The aim here is to find the biaxial strain in the (100) plane at which the static permittivity of TiO2 (Pnma) reaches 65.3, within 3.0. Calculations with r2SCAN in the unnamed code provide the answer. Runs are available at -1.2, 0, +1.2 and +2.4 % and at no other settings.

The search begins at 0 %, where the result is 53.5. Since the value is too low and the direction is not yet known, a second run is made at +2.4 %. It yields 102.6.

The runs at 0 % and +2.4 % fall on either side of the target, so the next one goes to +1.2 %, between them, giving 66.9. This result is close enough to the target of 65.3, and the search stops. Judging by interpolation between the runs, exactly 65.3 lies at around +1.06 %.